### Finding the biaxial strain in the (0001) plane that gives MgGeN2 (R3m) a chosen density

Here the task is to find the biaxial strain in the (0001) plane that brings the density of MgGeN2 (R3m) to 4.28 g/cm³, with a tolerance of 0.01 g/cm³. The runs are done with WC in SIESTA. My calculations are limited to the following settings: -1.6, -0.8, 0, +0.8 and +1.6 %.

My first calculation is at -1.6 %. It gives 4.34 g/cm³. The current result is too high. I use the fact that stretching a crystal usually lowers its density, so 0 % is the natural next step. It gives 4.23 g/cm³. A straight line through the last two runs reaches the target at about -0.73 %. The nearest setting available is -0.8 %, which gives 4.28 g/cm³. The result lies within the tolerance of the target, so I am done after three runs.

The table below lists all the runs I have just described, in the order in which I made them.

| strain (%) | density (g/cm³) |
|---|---|
| -1.6 | 4.34 |
| 0 | 4.23 |
| -0.8 | 4.28 |